This search covers 9 crystals of space group Cmc2_1. The target is a minimum direct gap of 3.884 eV, within 0.300 eV. We run GLLB-SC in GPAW for one candidate at a time. Before these calculations, the structures were relaxed with a different method, PBEsol.

We already know the mean atomic mass of all candidates. The table gives it.

| candidate | mean atomic mass (u) |
|---|---|
| TiSi2C3 | 23.3 |
| Ga3AsP2 | 57.7 |
| Rb2S3 | 53.4 |
| YAl2N3 | 30.8 |
| Cs2Se3 | 100.5 |
| Li2SiO3 | 15.0 |
| Rb2Se3 | 81.6 |
| K2Se3 | 63.0 |
| Na2SiO3 | 20.3 |

Among crystals of space group Cmc2_1, the minimum direct gap is mostly smaller where the mean atomic mass is higher. This is known from earlier results. We choose candidates with it in mind. The search begins with Na2SiO3, which gives 8.222 eV. The value is above the target. So the next crystal should have a higher mean atomic mass. K2Se3 has 63.0 u, and it gives 1.645 eV. A straight line through the last two results reaches the target at a mean atomic mass of about 48.5 u. The nearest remaining candidate is Rb2S3, with 53.4 u. We get 2.878 eV. The result is too low. Next comes a crystal with a lower mean atomic mass. We take YAl2N3 (30.8 u) and get 4.692 eV. After four runs, no crystal was found. The results point to a mean atomic mass from 30.8 u to 53.4 u. None of the remaining candidates falls in this window. YAl2N3 came closest, at 4.692 eV.